Which of 11 crystals of space group R-3m that contain nitrogen has a minimum direct gap of 2.8 eV within 0.1 eV? To answer this, candidates were calculated one after another using PBE0@PBE as implemented in GPAW 26.7.0. Structural relaxation had been carried out with PBE before the present calculations.

The following table gives the known mean atomic mass for every candidate.

| candidate | mean atomic mass (u) |
|---|---|
| GaN | 41.87 |
| ZrSi5N8 | 24.55 |
| MgGeN2 | 31.24 |
| Si5GeN8 | 23.22 |
| ZnSnN2 | 53.03 |
| HfSi5N8 | 30.78 |
| ZnSiN2 | 30.37 |
| Sr2NF | 52.06 |
| MgSiN2 | 20.10 |
| Li7Ag2N3 | 25.53 |
| Si5PbN8 | 32.83 |

Previous results for crystals of space group R-3m that contain nitrogen show a general tendency for the minimum direct gap to be smaller when the mean atomic mass is higher, and candidates were chosen with this in mind.

1. We began with ZrSi5N8, obtaining a minimum direct gap of 3.7 eV.
2. As the result exceeds the target, we turned to MgGeN2, whose mean atomic mass is higher (31.24 u). The calculated value is 4.6 eV.
3. For MgGeN2, the value departs from the target instead of approaching it. The mean atomic mass alone therefore does not account for the trend. Being above the target, this result points to a higher mean atomic mass. GaN, with 41.87 u, was therefore calculated next and gives 2.5 eV.
4. The result is under the target, so we moved to Si5PbN8, a crystal with a lower mean atomic mass (32.83 u). Its value is 2.8 eV.

Its value matches the target of 2.8 eV within the tolerance, so this is the crystal being looked for.